Here we search for one setting. What strain along [110] under uniaxial stress brings the uniaxial stress of CaO (rock salt) to 2.9 GPa? We accept any result within 0.3 GPa. The runs use UPET with PET-OMat-S. The answer must come from the settings we can actually run. Those are -1.6, -0.8, +0.8 and +1.6 %, and only those.

We begin with a run at -1.6 %. It returns -2.9 GPa. Physics tells us that more stretching needs more tensile stress. The value is too low, so we step to +0.8 %. The result is 1.4 GPa.

A linear estimate gives about +1.64 %. We pick +1.6 %, the closest available setting. The run gives 2.8 GPa. This is within the tolerance, and the search ends. In total we made three runs.

All runs are collected in the following table. They appear in the order in which they were done.

```
strain (%)	uniaxial stress (GPa)
-1.6	-2.9
0.8	1.4
1.6	2.8
```